**Search for the biaxial strain in the (100) plane that gives TaWO5 (Amm2) the wanted volume per atom**

At which biaxial strain in the (100) plane does the volume per atom of TaWO5 (Amm2) reach 14.32 Å³, within 0.05 Å³? This was determined with PBEsol calculations in VASP. Runs are restricted to 0, +1.5, +3 and +4.5 %.

Starting at 0 %, the calculation yields 13.51 Å³.

So far the result is too low, and stretching a crystal usually gives it more volume. The search therefore moves to +3 %, where the value is 14.29 Å³.

With this value inside the tolerance, the search is complete.